Search among crystals that contain niobium for a given shear modulus

This search looked for a crystal among 13 crystals that contain niobium whose shear modulus came to 127.84 GPa within 6.00 GPa, calculating each candidate in turn with LDA in VASP 6.6.1. The volume per atom of each candidate was known from earlier calculations and is listed in the table below.

```
candidate           volume per atom (Å³)
NbZn3 (Cu3Au type)                 14.19
Li2TaNbN4 (C2/m)                    9.98
NbN (I4_1md)                       10.50
K2TaNbO6 (P4/mmm)                  12.42
NbAlRu2 (P4/mmm)                   14.12
CaNbSO2 (P4/mmm)                   15.18
HfNbN2 (P-6m2)                     10.67
KNbO3 (R3m)                        12.76
TaNbAs2 (Imm2)                     16.94
NbAlPb2O6 (P4/mmm)                 11.86
NbN (NiAs type)                    10.47
NbNiWMo (F-43m)                    14.60
NbWO4 (Cmmm)                       11.14
```

Earlier results for crystals that contain niobium had shown that those with a larger volume per atom mostly had a lower shear modulus. This guided the choice of candidates.

The search started with CaNbSO2, for which the result was 57.60 GPa.

The value lay below the target. KNbO3, with a smaller volume per atom of 12.76 Å³, was calculated next and gave 61.29 GPa.

Since the value was below the target, the search moved to a smaller volume per atom with NbN (NiAs type), at 10.47 Å³, which gave 201.33 GPa.

The linear estimate from the last two results pointed to a volume per atom of about 11.67 Å³, and NbAlPb2O6, whose volume per atom was 11.86 Å³, came closest of the remaining crystals. It gave 111.47 GPa.

A linear estimate through the last two results suggested a volume per atom near 11.61 Å³. The nearest remaining candidate, NbWO4 at 11.14 Å³, yielded 126.35 GPa.

With this result, the crystal that had been sought was found after five runs.